The question here is which of 13 crystals of three elements has a minimum direct gap of 1.62 eV, within 0.20 eV. The minimum direct gap is calculated with WC in GPAW 26.7.0, for one candidate at a time. All structures had first been relaxed with PBE, and the present calculations were carried out on these relaxed structures.

The candidates are listed below together with their mean atomic mass, which is known already.

| candidate | structure | mean atomic mass (u) |
|---|---|---|
| CaSO4 | F-43m | 23 |
| Cd6Te5S | Cm | 112 |
| CaZn3O4 | Amm2 | 38 |
| SiSnC2 | P3m1 | 43 |
| Ga2AsP | R3m | 61 |
| Pb2SeS | P4/mmm | 131 |
| CaSnO3 | cubic perovskite | 41 |
| PbTiO3 | R3m | 61 |
| AlIn2P3 | I-4m2 | 58 |
| ZrSiO4 | F222 | 31 |
| ScCuTe2 | P3m1 | 91 |
| Si3SnO8 | C2 | 28 |
| NaNbO3 | R3c | 33 |

Earlier results for crystals of three elements show that those with a higher mean atomic mass mostly have a smaller minimum direct gap. This guides the choice among the candidates. A first calculation, for Pb2SeS, gives 0.21 eV. To raise the result, a crystal with a lower mean atomic mass is chosen, namely Cd6Te5S at 112 u, and it yields 0.34 eV. The value is below the target, and the next candidate is therefore ScCuTe2, whose mean atomic mass of 91 u is lower. Its result is 0.72 eV. The last two results, read as a straight line, place the target at a mean atomic mass of about 41 u. This points to CaSnO3, the nearest of the remaining candidates at 41 u, which gives 2.26 eV. Since the result exceeds the target, we turn to a higher mean atomic mass and take AlIn2P3, with 58 u, which gives 1.03 eV. Joining the last two results by a straight line suggests a mean atomic mass of about 50 u for the target. Among the crystals not yet calculated, SiSnC2, with 43 u, lies nearest, and its result is 1.55 eV. The value lies within the tolerance, so this is the crystal the search was meant to find.